Which of 10 crystals that contain silicon has a volume per atom of 23.6 Å³, within 0.4 Å³? The volume per atom is calculated with r2SCAN in the unnamed code, one candidate at a time.

Already available for every candidate is its mean atomic mass:

```
candidate     structure  mean atomic mass (u)
Na2La2Si3O10     I4/mmm                    33
HfSi2            P6/mmm                    78
Zn2Si2As3P           C2                    55
ZnNi2Si         Heusler                    53
NaSiPb         P6_3/mmc                    86
Co5Pd3Si8            Cm                    52
SiGe              I-4m2                    50
Hf2SiSnO8          Imm2                    53
TaSi2C3            P3m1                    46
ZrSiGe2O8          Imm2                    33
```

Among crystals that contain silicon, a higher mean atomic mass has mostly gone with a larger volume per atom in earlier results, and the search uses this.

First run: ZnNi2Si, giving 11.1 Å³. Too low, so next comes a crystal with a higher mean atomic mass: NaSiPb, at 86 u. It gives 23.4 Å³. That is the crystal sought. Search complete after two runs.